Here the goal is an electron affinity of 4.351 eV, to within 0.060 eV, among 9 films that contain aluminium. I did the calculations one by one with vdW-DF-C09 in SIESTA. All geometries had been relaxed with PBE before I ran these calculations.

For each candidate, the band gap is known from earlier calculations and is shown below.

\begin{tabular}{lrrr}
\hline
candidate & crystal structure & film & band gap (eV) \\
\hline
AlWN2(11-20) & P3m1 & 6.0 Å & 0.338 \\
AlInSbAs(11-20) & P3m1 & 19.7 Å & 0.404 \\
Al2Ga3As5(11-20) & R3m & 8.1 Å & 1.147 \\
AlFeF5(100) & Immm & 3.6 Å & 0.319 \\
AlAs(110) & zinc blende & 6.1 Å & 0.312 \\
Al3AsP2(100) & I-4m2 & 5.9 Å & 0.327 \\
Sc3Al2N5(100) & C2/m & 13.9 Å & 0.912 \\
AlGa2As3(100) & Imm2 & 10.2 Å & 0.881 \\
Al2AsP(11-20) & P3m1 & 5.9 Å & 1.081 \\
\hline
\end{tabular}

In earlier results for films that contain aluminium, the ones with a larger band gap mostly had a smaller electron affinity, which is what I used here. The first candidate is Al2Ga3As5(11-20), and its electron affinity comes out as 3.967 eV. That is too low. The next candidate has a smaller band gap. It is Sc3Al2N5(100), at 0.912 eV, and it gives 3.625 eV. That result for Sc3Al2N5(100) goes against the trend, so the band gap alone doesn't decide it. I continued from this point. To bring the value up, AlInSbAs(11-20) is chosen for its smaller band gap (0.404 eV). Result: 4.365 eV. This is the one, and the search ends here.